A search of crystals that contain calcium for a specified density

Using PBEsol in VASP, the density is calculated for one candidate after another, in order to find which of 14 crystals that contain calcium reaches 4.84 g/cm³ within 0.10 g/cm³.

The candidates are listed below together with their known mean atomic mass.

```
candidate          mean atomic mass (u)
Ca3PbO (Pm-3m)                     68.7
CaLiTl2 (F-43m)                   113.9
Ca3SeC (Pm-3m)                     42.2
Ca3Ru2O7 (I4/mmm)                  36.2
SrCaNF (R3m)                       40.2
Ca4InAuN2 (Amm2)                   62.5
Ca2TiSnO6 (R3)                     34.3
SrCaSn2O6 (Fm-3m)                  46.1
Ca2CoAg (P4/mmm)                   61.7
Ca2AsH3O6 (P-62m)                  21.2
Ca2MgHgPd (Imm2)                   82.3
CaMgPb2P4 (I-4)                    75.3
CaMnO3 (I4/mcm)                    28.6
SrCaF4 (P4/mmm)                    33.9
```

Since earlier results for crystals that contain calcium show that a higher mean atomic mass mostly accompanies a higher density, this relation serves as a guide in choosing among the candidates. The first candidate is Ca4InAuN2, whose density comes out as 5.09 g/cm³. The result lies above the target. The next choice is therefore Ca2CoAg, whose mean atomic mass of 61.7 u is lower. Its result is 4.80 g/cm³. The result matches the target of 4.84 g/cm³ within the tolerance, so this crystal is the one looked for, found after two runs.